Problem: at which biaxial strain in the (110) plane does the strain normal to the plane of LiNi2Sn (Heusler) reach -1.13 %, within 0.20 %? I answer this with PBE calculations in VASP 6.6.1. Only the following settings can be computed: -2, -1, +1 and +2 %.

The first run, at -2 %, gives 1.67 %. The result is too high. I know that a crystal that is stretched in a plane usually gets thinner across it, so the next setting is -1 %. It gives 0.84 %. The straight line through the last two runs crosses the target at about +1.4 %. I therefore calculate at +1 %, the nearest setting, which yields -0.83 %. The result improved but is not there yet, so I continue in the same direction to +2 %, finding -1.63 %. No setting meets the tolerance. +1 % and +2 % are neighbours and bracket the target of -1.13 %, yet both miss it. I take +1 % as the closest, with -0.83 %, and note that linear interpolation puts the target at about +1.4 %.

All runs from the steps above are listed below in the order I made them.

```
strain (%)	normal strain (%)
-2	1.67
-1	0.84
1	-0.83
2	-1.63
```